# Search among crystals that contain aluminium for a set band gap

There are 16 crystals that contain aluminium. We need one with a band gap of 1.32 eV within 0.07 eV. Each candidate is run separately with PBEsol in CP2K. Geometry relaxation was done with a different method, PBE, before these calculations.

Known mean atomic mass for all candidates:

<table>
<tr><th>candidate</th><th>mean atomic mass (u)</th></tr>
<tr><td>Al5GaAs2P4 (Pm)</td><td>39.86</td></tr>
<tr><td>Al5CuW2 (P4/mmm)</td><td>70.77</td></tr>
<tr><td>Ca2TaAlO6 (P4/mmm)</td><td>38.41</td></tr>
<tr><td>GaAlAs2 (P3m1)</td><td>61.64</td></tr>
<tr><td>AlAgO2 (R-3m)</td><td>41.71</td></tr>
<tr><td>Al5GaP6 (Pmm2)</td><td>32.54</td></tr>
<tr><td>Y2Sc4AlGa3In2N12 (C2)</td><td>41.31</td></tr>
<tr><td>Al3InSb2P2 (Cm)</td><td>62.65</td></tr>
<tr><td>Al2NiPtRu (I4mm)</td><td>81.76</td></tr>
<tr><td>NbAl5CuW (P4/mmm)</td><td>59.40</td></tr>
<tr><td>Zr10Al3As3 (P-62m)</td><td>76.12</td></tr>
<tr><td>AlCuAg (Imm2)</td><td>66.13</td></tr>
<tr><td>AlNi6Ru (P4/mmm)</td><td>60.03</td></tr>
<tr><td>Sc2Al3BN6 (P3m1)</td><td>22.14</td></tr>
<tr><td>AlRu (CsCl type)</td><td>64.03</td></tr>
<tr><td>YSc2Al2InN6 (C2)</td><td>35.97</td></tr>
</table>

The choice follows a trend seen in earlier results. For crystals that contain aluminium, those with a higher mean atomic mass mostly have a smaller band gap.

NbAl5CuW is calculated first and gives 0.00 eV. Too low, so we look for a lower mean atomic mass. Al5GaP6 has 32.54 u. It gives 1.50 eV. The last two results, on a straight line, point to a mean atomic mass of about 35.76 u. YSc2Al2InN6 (35.97 u) is nearest and gives 1.42 eV. Above target. Next candidate: Al5GaAs2P4, whose mean atomic mass is higher at 39.86 u. Result: 1.36 eV. This crystal fits the target 1.32 eV. The search ends here, after four runs.